We look for the crystal among 12 crystals that contain indium whose Grüneisen parameter is 1.351, within 0.080, and calculate the Grüneisen parameter of one candidate at a time with PBEsol in VASP.

The following table reports the bulk modulus of each candidate as known from earlier calculations.

| candidate | bulk modulus (GPa) |
|---|---|
| ScInAg2 (Heusler) | 100.0 |
| Sc6In2CN (Fm-3m) | 110.3 |
| InAu3 (Cu3Au type) | 142.0 |
| In2O3 (R-3c) | 166.4 |
| Al2InAsP2 (I-4m2) | 75.1 |
| Li2InPt (F-43m) | 81.7 |
| In4AsP3 (R3m) | 63.7 |
| AlGa2InAs4 (P-42m) | 66.0 |
| TiInN2 (P4/mmm) | 215.4 |
| TiInCu2 (Heusler) | 135.5 |
| In4AsP3 (P-43m) | 63.8 |
| InTlTe2 (I4/mcm) | 26.9 |

The choice follows a trend from earlier results for crystals that contain indium: those with a higher bulk modulus mostly have a larger Grüneisen parameter.

We begin with TiInCu2 and obtain 1.959. That is too high, so the next candidate has a lower bulk modulus: Sc6In2CN, at 110.3 GPa. It gives 1.314. This crystal fits the target of 1.351, and the search concludes after two runs in total.